Calculations with PBE in ABINIT 10.8.3 are run on 10 crystals that contain oxygen in turn. The aim is a band gap of 2.20 eV. The tolerance is 0.06 eV. The structures used here come from a prior relaxation with PBEsol. The mean atomic mass of every candidate is already known and is listed below.

\begin{tabular}{lrr}
\hline
candidate & structure & mean atomic mass (u) \\
\hline
CaTiO3 & I4/mcm & 27.2 \\
Al2O3 & R-3c & 20.4 \\
NaNbO3 & R3c & 32.8 \\
ScTaPb2O6 & P4/mmm & 73.6 \\
K2TaNbO6 & Fm-3m & 44.8 \\
BaGe2PbO6 & P4/mmm & 58.6 \\
KNbO3 & R3m & 36.0 \\
TiGeO4 & Cmmm & 30.7 \\
Zn2Al2O5 & P6\_3/mmc & 29.4 \\
TiO2 & rutile & 26.6 \\
\hline
\end{tabular}

Earlier results cover crystals that contain oxygen. They show that a higher mean atomic mass mostly comes with a smaller band gap. The workflow uses this to pick candidates. BaGe2PbO6 is calculated first. It gives 0.00 eV. The value is too low. KNbO3 is calculated next, because its mean atomic mass of 36.0 u is lower. The result is 2.20 eV. This crystal is the one that was looked for. The search ends here.